Calculations with PBEsol in Quantum ESPRESSO 7.5 were made for one candidate after another, to find among 8 crystals that contain silicon one with an effective electron mass of 0.44 mₑ within 0.02 mₑ. Structural relaxation had been carried out earlier with a different method, PBE. The following table gives the band gap of the candidates, as found in earlier calculations.

| candidate | band gap (eV) |
|---|---|
| SiGe (wurtzite) | 0.318 |
| Zr2HfSiO8 (I-4) | 4.048 |
| ZrHfSiGeO8 (I-4m2) | 4.497 |
| Si9Ge5 (R3m) | 0.385 |
| SiGe5N8 (Pm) | 2.099 |
| TiSiO4 (Cmmm) | 1.045 |
| Si2CO6 (C2) | 6.006 |
| VCoSi (half-Heusler) | 0.545 |

Since earlier results for crystals that contain silicon had mostly paired a larger band gap with a larger effective electron mass, this relation was used to pick the next candidate. The first candidate was Zr2HfSiO8, with an effective electron mass of 2.85 mₑ. A result that high called for a smaller band gap. The next candidate, SiGe, with a band gap of 0.318 eV, gave 0.13 mₑ. A straight line through the last two results put the target at a band gap of about 0.743 eV. Of the remaining candidates, VCoSi (0.545 eV) came nearest and gave 0.35 mₑ. Since the value was below the target, the search moved to a larger band gap with TiSiO4, at 1.045 eV, which gave 0.81 mₑ. After four runs, the search was closed with no crystal found. The guiding rule and the earlier results placed the band gap of the wanted crystal between 0.545 eV and 1.045 eV. No candidate left to try lay in this interval. The nearest value obtained was 0.35 mₑ, for VCoSi.